We search 14 films that contain arsenic for one whose electron affinity equals 5.0 eV within 0.1 eV. Each candidate in turn gets a calculation with r2SCAN in the unnamed code. Earlier calculations give the mean nearest-neighbour distance of each candidate, as the following table lists.

<table>
<tr><th>candidate</th><th>crystal structure</th><th>film</th><th>mean nearest-neighbour distance (Å)</th></tr>
<tr><td>GaInAsN(11-20)</td><td>R3m</td><td>5.7 Å</td><td>2.0739</td></tr>
<tr><td>CdGeAs2(110)</td><td>–</td><td>8 Å, As at the surface</td><td>2.4578</td></tr>
<tr><td>In4AsP3(11-20)</td><td>P3m1</td><td>4.2 Å</td><td>2.5008</td></tr>
<tr><td>ZnInAsTe(11-20)</td><td>R3m</td><td>6.4 Å</td><td>2.5229</td></tr>
<tr><td>Ga2In3As5(100)</td><td>Imm2</td><td>6.3 Å</td><td>2.5184</td></tr>
<tr><td>BAs(110)</td><td>zinc blende</td><td>15.3 Å</td><td>2.0490</td></tr>
<tr><td>Cs4CdAsP(11-20)</td><td>R3m</td><td>12.4 Å</td><td>3.0678</td></tr>
<tr><td>Al2GaInSbAs3(010)</td><td>Cm</td><td>4.2 Å</td><td>2.4513</td></tr>
<tr><td>AlGaBAs3(11-20)</td><td>P3m1</td><td>5.8 Å</td><td>2.2047</td></tr>
<tr><td>Ga4Sb2AsP(11-20)</td><td>–</td><td>8 Å, P at the surface</td><td>2.4475</td></tr>
<tr><td>In5AsP4(11-20)</td><td>R3m</td><td>8.5 Å</td><td>2.5402</td></tr>
<tr><td>AlGa4As5(11-20)</td><td>R3m</td><td>4.0 Å</td><td>2.3869</td></tr>
<tr><td>Al3InSb3As(11-20)</td><td>R3m</td><td>8.7 Å</td><td>2.5760</td></tr>
<tr><td>Al2GaAsP2(010)</td><td>Imm2</td><td>5.9 Å</td><td>2.3629</td></tr>
</table>

To choose among the candidates, the search uses what earlier results show for films that contain arsenic, namely that a larger mean nearest-neighbour distance mostly comes with a smaller electron affinity.

The search starts with Ga2In3As5(100), whose electron affinity comes out as 4.5 eV. The result lies below the target. We therefore turn to Al2GaAsP2(010), whose mean nearest-neighbour distance of 2.3629 Å is smaller, and obtain 5.0 eV. So the search ends here, with the crystal it looks for.